# Identifying a crystal with a given maximum zone-centre phonon frequency without LO shift among crystals that contain niobium

Which of 9 crystals that contain niobium has a maximum zone-centre phonon frequency without LO shift of 615.57 cm⁻¹ (tolerance 10.00 cm⁻¹)? Candidates are evaluated sequentially with SevenNet-0 in SevenNet 0.13.0. The mean atomic mass of each candidate is known beforehand and listed below.

```
candidate,structure,mean atomic mass (u)
Na2NbVO6,Fm-3m,28.6
ZrNbN2,P4/nmm,53.0
TiNbWN3,P3m1,61.1
CsNbSe3,cubic perovskite,92.5
TaNbN2,P-3m1,75.5
TaNbO4,Pmmm,56.3
Sr2NbSnO6,I4/m,48.3
NbSi7C8,P3m1,24.1
Hf3NbO8,P-4m2,63.0
```

For crystals that contain niobium, a lower maximum zone-centre phonon frequency without LO shift is mostly found together with a higher mean atomic mass, according to earlier results. Candidates are chosen accordingly.

Starting with TiNbWN3, the maximum zone-centre phonon frequency without LO shift is 634.32 cm⁻¹. Since the result is too high, the next candidate has a higher mean atomic mass. TaNbN2, with 75.5 u, gives 554.97 cm⁻¹. From a linear fit to the last two results, the target corresponds to a mean atomic mass near 64.5 u. Hf3NbO8, at 63.0 u, is calculated next: 613.86 cm⁻¹. This is the crystal that was sought, and the search ends.